Finding the pressure at which WMo3Te8 (Pm) reaches a target mean nearest-neighbour distance

At which pressure the mean nearest-neighbour distance of WMo3Te8 (Pm) comes to 2.7044 Å, within 0.0020 Å, is settled here by calculations with PBE+D3(BJ) in GPAW. Only the settings 0, 2, 4 and 8 GPa were available for the runs.

With 0 GPa as the first setting, the result is 2.7264 Å.
It is known that pressure usually brings the atoms closer together. With the present value too high, the next run therefore uses 4 GPa, which yields 2.7056 Å.
The tolerance is satisfied at this point, which concludes the search.